The target is a strain normal to the plane of 0.6 % for NbMoCN (P3m1), with a tolerance of 0.1 %. The biaxial strain in the (0001) plane is varied, and each setting is calculated with PBE in Quantum ESPRESSO 7.5. Only the values -2.4, -1.2, +1.2 and +2.4 % can be sampled in the calculations.

The search begins at +2.4 %, which gives −1.2 %. The last value was too low. It is known that a crystal that is stretched in a plane usually gets thinner across it. This points to +1.2 % as the next setting. The run gave −0.6 %. The last two runs, joined by a straight line, point to about −1.2 %. At −1.2 %, the nearest available setting, the result is 0.6 %. This result lies close enough to the target of 0.6 %. The search stops after three runs.